The task is to find a crystal with a bulk modulus of 176 GPa among 13 crystals that contain nickel. A result within 5 GPa counts. We run PET-OMat-S in UPET, one candidate at a time.

Earlier calculations give the volume per atom of each candidate. They are listed below.

| candidate | structure | volume per atom (Å³) |
|---|---|---|
| FeNi3Pt | I4mm | 12.1 |
| FeCoNiPt | P2/m | 12.5 |
| SrTiNi2Bi2 | R3m | 23.1 |
| NiRuGe2 | Pmn2_1 | 14.5 |
| Al2NiRh | C2/m | 13.5 |
| AlGaNiRu | P4mm | 13.0 |
| NiCu | P4/mmm | 11.2 |
| CoNiPCl | P3m1 | 15.6 |
| TaVNi4 | Pmmn | 12.4 |
| NiCu2Ag | P4/mmm | 13.0 |
| Ta3NiSi4 | Pm | 14.7 |
| NiIrGe2 | Pmn2_1 | 15.0 |
| AlCo2Ni | Pmmm | 11.4 |

Here a rule from crystals that contain nickel helps. As the volume per atom goes up, the bulk modulus mostly goes down in these crystals. We choose accordingly. First up: CoNiPCl. We get a bulk modulus of 63 GPa. To bring the value up, the next candidate has a smaller volume per atom: NiCu (11.2 Å³). The result is 178 GPa. This crystal is the one we were looking for.